The biaxial strain in the (100) plane giving a strain normal to the plane of −0.4 % ± 0.1 % for TaNbO5 (P2/m) is sought. Runs are made with r2SCAN in VASP. Calculations can be carried out at -1, -0.5, +0.5 and +1 % and at no other settings.

Run 1, at +1 %: −0.7 %. Because a crystal that is stretched in a plane usually gets thinner across it, and the value obtained so far is too low, the search was moved to +0.5 %. This run gave −0.4 %. Result accepted: +0.5 % gives −0.4 %, after two runs in all.